The aim was to identify, among 9 crystals with the rock-salt structure that contain nitrogen, a crystal whose longitudinal speed of sound equals 8.1 km/s to within 0.2 km/s. Calculations at the WC level were run with SIESTA for one candidate at a time.

Values of volume per atom from earlier calculations are collected below for all candidates.

```
candidate  volume per atom (Å³)
ZrN                       11.93
GaN                        9.63
VN                         8.58
TiN                        9.39
HfN                       11.45
ScN                       11.20
YN                        14.39
InN                       12.80
NbN                       10.64
```

For crystals with the rock-salt structure that contain nitrogen, it was found earlier that the longitudinal speed of sound is mostly lower where the volume per atom is larger. This trend is used in selecting candidates.

A first calculation for YN gave 7.6 km/s.

A result below the target was obtained, so ZrN was selected, having a smaller volume per atom of 11.93 Å³. The calculation gave 8.1 km/s.

The target of 8.1 km/s is thus met within the tolerance, and the search is concluded after two runs.